Question: at which biaxial strain in its plane does the mean nearest-neighbour distance of Al5Ga3Te4Se4 (single layer) reach 2.532 Å, within 0.001 Å? Calculations with PBEsol in GPAW are used to answer it. The settings at which a run can be performed are -1.6, -0.8, 0, +0.8 and +1.6 %, and no intermediate values are available.

The search starts at 0 %, which gives 2.521 Å. The current value is too low. Since stretching a crystal usually moves its atoms apart, the next run moves to +0.8 %, which gives 2.527 Å. The last two runs define a straight line that meets the target at about +1.47 %. At +1.6 %, the nearest setting available, the result is 2.532 Å. This is within the tolerance of the target, and the search stops after three runs.